Goal: find, among 12 crystals of space group Imm2 that contain carbon, a crystal whose density is 3.8 g/cm³ within 0.3 g/cm³. Calculations use PBEsol in VASP 6.6.1, one candidate at a time.

For guidance, the table gives the known mean atomic mass of every candidate.

| candidate | mean atomic mass (u) |
|---|---|
| Zr2Hf2NbC3N2 | 69.6 |
| Si7C3 | 23.3 |
| Ti2MoCN2 | 38.6 |
| Zr3Ge4Sn2C | 81.4 |
| LiInB2C2 | 27.9 |
| TaVC2 | 64.0 |
| Sr6GeCO2 | 64.2 |
| HfTa3WC5 | 96.5 |
| Ta4GeSnC4 | 96.3 |
| Zr2HfNb2C2N3 | 61.3 |
| Hf3Nb2C2N3 | 78.7 |
| Si3C2 | 21.7 |

Guiding the choice: in earlier results for crystals of space group Imm2 that contain carbon, those with a higher mean atomic mass mostly had a higher density.

A first calculation on Ti2MoCN2 returns 6.6 g/cm³. The result lies above the target, so the search moves to a lower mean atomic mass. Si3C2, at 21.7 u, gives 3.0 g/cm³. A linear estimate from the last two results places the target near a mean atomic mass of 25.5 u. The closest remaining candidate is Si7C3 (23.3 u), which gives 2.7 g/cm³. The result for Si7C3 moved away from the target, against the rule of thumb, so mean atomic mass is not all that counts. The search goes on. With the value too low, LiInB2C2 comes next for its higher mean atomic mass of 27.9 u, and it gives 4.0 g/cm³. That matches the target within tolerance, and the search ends with this crystal.